Finding the pressure that gives Na2HgO2 (I4/mmm) the wanted lattice parameter a

The target was a lattice parameter a of 3.224 Å for Na2HgO2 (I4/mmm), with a tolerance of 0.009 Å, and the setting to find was the pressure. All runs used PBEsol in VASP. Runs were possible at 0, 2.5, 5 and 7.5 GPa and at no other settings.

Starting at 5 GPa, I got 3.273 Å. Since pressure usually shortens the lattice parameters and the current value was too high, the next run went to 7.5 GPa. That run gave 3.228 Å. This was within tolerance. The run at 7.5 GPa gave 3.228 Å, close enough to 3.224 Å, and the search took two runs.